Protocol: the share of S replaced by Se needed for a target lattice parameter a of S (P4/mmm)

Using the unnamed code with PBE, I determine at which share of S replaced by Se the lattice parameter a of S (P4/mmm) is 2.673 Å, to within 0.009 Å. The set of settings I can compute is fixed to 0, 37.5, 50, 87.5 and 100 %, and no other setting can be checked.

The first run, at 50 %, gives 2.697 Å.
The result exceeds the target. To see which way to move, I make a second run at 100 %, which gives 2.836 Å.
The linear estimate from the last two runs is about 41 %. The closest setting is 37.5 %. It gives 2.675 Å.
The result lies within the tolerance. I end the search after three runs.